The task is to find, among 11 films that contain sulfur, a crystal with an ionisation energy of 5.710 eV, to within 0.100 eV, calculating one candidate at a time with PBE+D3 in SIESTA. Earlier calculations provide the band gap for all of the candidates, collected in this table:

| candidate | crystal structure | film | band gap (eV) |
|---|---|---|---|
| BaAg2S2(11-20) | P-3m1 | 8.8 Å | 1.28 |
| BaSnS2(010) | P2_1/c | 18.0 Å | 1.74 |
| CdHgSeS(11-20) | R3m | 8.5 Å | 1.22 |
| Zn3Te2S(10-10) | – | 11 Å, S at the surface | 1.63 |
| CdS(110) | zinc blende | 8.2 Å | 1.86 |
| CdSO4(100) | Pmn2_1 | 6.6 Å | 2.64 |
| Al2S3(10-11) | R-3c | 7.5 Å | 2.67 |
| CdHgTeS(11-20) | R3m | 4.4 Å | 1.82 |
| Zn5Se3S2(110) | – | 10 Å, S at the surface | 1.95 |
| Cd4SeS3(010) | Cm | 4.2 Å | 2.52 |
| NaBiS2(11-20) | R-3m | 6.0 Å | 0.50 |

What guides the choice is a trend in earlier results for films that contain sulfur: where the band gap is larger, the ionisation energy is mostly higher too.

First up is BaAg2S2(11-20), which gives 3.949 eV.

We're below the target, so we pick Cd4SeS3(010), whose band gap of 2.52 eV is larger. That gives 6.030 eV.

The value lies above the target. A crystal with a smaller band gap should help, so Zn5Se3S2(110) (1.95 eV) is next, giving 5.723 eV.

So the search stops here, since this crystal is the one we were after, found after three runs.